Calculations with LDA in VASP 6.6.1 are used to find the strain along [010] under uniaxial stress at which Si2Ge3Sn (Imm2) has a density of 4.763 g/cm³, to within 0.005 g/cm³. No settings other than -3, -2, -1 and 0 % were considered in the runs.

At 0 %, the first run yields 4.752 g/cm³.

It is known that stretching a crystal usually lowers its density. As the current value is too low, -2 % is run next and gives 4.808 g/cm³.

The target lies between the results at -2 % and 0 %, so -1 %, which lies between them, is tried next. It gives 4.779 g/cm³.

The results for the neighbouring settings -1 % and 0 % bracket the target of 4.763 g/cm³, and no setting in between is available. Neither is within the tolerance. 0 % is closest, with 4.752 g/cm³. By linear interpolation the target corresponds to about -0.4 %.